This memo tracks a search over 11 crystals of space group P4/mmm. Target formation energy: −0.639 eV/atom, within 0.090 eV/atom. Runs use MACE-MPA-0 in MACE, one crystal at a time. Earlier runs already give the mean nearest-neighbour distance for all candidates. See the table.

| candidate | mean nearest-neighbour distance (Å) |
|---|---|
| MgCd | 3.082 |
| ScCrGa2 | 2.740 |
| ZrZn4Sb2P2 | 2.546 |
| Ba2TaInO6 | 2.206 |
| La2GaCu | 3.193 |
| MnAlNi6 | 2.517 |
| Ge2TeS | 2.875 |
| Al4Co2NiPt | 2.503 |
| La6InCdC2 | 2.799 |
| AlFeCo2 | 2.465 |
| Ba2TaIrO6 | 2.188 |

Guide for the choice: among crystals of space group P4/mmm, a larger mean nearest-neighbour distance has mostly come with a higher formation energy in earlier results.

First candidate: La2GaCu. Its formation energy is −0.361 eV/atom. Too high. We choose Ge2TeS, with a smaller mean nearest-neighbour distance of 2.875 Å. It gives −0.086 eV/atom. The run on Ge2TeS did not follow the mean nearest-neighbour distance trend. The result moved away from the target. The search goes on. Since the result is too high, the next candidate has a smaller mean nearest-neighbour distance. This is ScCrGa2, at 2.740 Å, and it gives −0.224 eV/atom. The result is above target. We move to a smaller mean nearest-neighbour distance and pick ZrZn4Sb2P2 (2.546 Å). Result: −0.189 eV/atom. ZrZn4Sb2P2 breaks the rule of thumb. Its result is further from the target, so the mean nearest-neighbour distance alone is not enough. The search continues. Being too high, the result leads to Al4Co2NiPt, a candidate with a smaller mean nearest-neighbour distance of 2.503 Å. Its calculation gives −0.695 eV/atom. This crystal fits the target −0.639 eV/atom. The search ends here, after five runs.